### Screening films that contain nickel for a wanted density of states near the Fermi level

Goal: a density of states near the Fermi level of 0.259 states/eV per atom ± 0.050 states/eV per atom among 12 films that contain nickel. Candidates are calculated one by one (PBE, VASP). Each candidate's mean nearest-neighbour distance, taken from earlier calculations, is listed below.

| candidate | crystal structure | film | mean nearest-neighbour distance (Å) |
|---|---|---|---|
| AlNiPtAs(100) | Pmn2_1 | 7.4 Å | 2.39 |
| FeNi2Pt(11-20) | P-6m2 | 5.3 Å | 2.47 |
| Ni3Mo(100) | Pmmn | 4.2 Å | 2.42 |
| CoNi2Si6(11-20) | P-3m1 | 7.6 Å | 2.32 |
| MgNi2Sn(110) | Heusler | 8.7 Å | 2.60 |
| Ti3Ni2Mo5(010) | – | 12 Å, Ni at the surface | 2.56 |
| NiPt(11-20) | R-3m | 8.1 Å | 2.55 |
| Al3Ni(010) | Pnma | 11.1 Å | 2.42 |
| CoNiPt2(110) | Pmmm | 8.7 Å | 2.59 |
| Ni3Pt(111) | – | 8 Å, Pt at the surface | 2.54 |
| MnNi3(111) | Cu3Au type | 4.1 Å | 2.45 |
| NiPdSiGe(010) | – | 12 Å, Ge at the surface | 2.38 |

For films that contain nickel, earlier results link a larger mean nearest-neighbour distance mostly to a higher density of states near the Fermi level. The next candidate is picked accordingly. The first candidate is Ti3Ni2Mo5(010), with a density of states near the Fermi level of 1.297 states/eV per atom. The result is too high. NiPdSiGe(010), with the smaller mean nearest-neighbour distance of 2.38 Å, follows and gives 0.538 states/eV per atom. Above the target, so a smaller mean nearest-neighbour distance is needed: CoNi2Si6(11-20), at 2.32 Å, gives 0.287 states/eV per atom. This crystal is therefore the answer, found after three runs.